# Search for a target density among crystals that contain arsenic

This section identifies which of 11 crystals that contain arsenic has a density of 2.7 g/cm³, within 0.1 g/cm³. The density is calculated for one candidate at a time with PBEsol+D3 in GPAW.

The table below lists the candidates together with their known mean atomic mass.

| candidate | structure | mean atomic mass (u) |
|---|---|---|
| Ga6AsP5 | P3m1 | 54.0 |
| Ga4AsP3 | P-43m | 55.8 |
| Ga2AsP | C2/m | 61.3 |
| Zn2GeSnAs4 | I-4 | 77.7 |
| Al2Ga4As5P | P1 | 61.5 |
| Al6AsP5 | P3m1 | 32.6 |
| AlGaAsP | R3m | 50.7 |
| Li4Mg4BiAs3 | P-43m | 46.6 |
| ZnBeSi2As4 | I-42m | 53.8 |
| GaAlAs2 | Pmn2_1 | 61.6 |
| Ga4AsN3 | P-43m | 49.5 |

Earlier calculations on crystals that contain arsenic indicate that mean atomic mass and density mostly rise together: a higher mean atomic mass usually accompanies a higher density. The candidates are chosen accordingly. The first candidate is AlGaAsP, with a density of 3.9 g/cm³. This is too high, so a crystal with a lower mean atomic mass is taken next: Al6AsP5, whose mean atomic mass is 32.6 u. It gives 2.6 g/cm³. This crystal is therefore the one sought, and the search ends.